Which pressure gives CdTe (zinc blende) a change in volume per atom of −4.2 %, within 0.3 %? Runs with PBEsol in Quantum ESPRESSO 7.5 are used to find it. Runs are available only at 1, 2, 3 and 4 GPa.

At 3 GPa, the first run gives −6.0 %. The result is too low. To learn the direction, a second run is made at 4 GPa. It gives −7.6 %.

The last two runs, joined by a straight line, point to about 1.9 GPa. The next run is at 2 GPa, the nearest setting. It gives −4.2 %. The target of −4.2 % is reached within the tolerance. The search ends here after three runs.